For Ba2TiSnO6 (P4/mmm), we search for the biaxial strain in the (001) plane that yields a volume per atom of 13.41 Å³, allowing a deviation of 0.02 Å³. Each trial is a calculation with rigid-ion Morse in LAMMPS 22 Jul 2025. For this question we are restricted to runs at -2.25, -1.5, -0.75 and 0 %.

The first run, at -0.75 %, gives 13.31 Å³. The result up to this point is too low. It is known that stretching a crystal usually gives it more volume, so the setting has to be shifted accordingly, and with 0 % the calculation gives 13.42 Å³.

This lies within the tolerance of the target, so the search ends here. An interpolation between the runs places the setting for exactly 13.41 Å³ at about -0.068 %.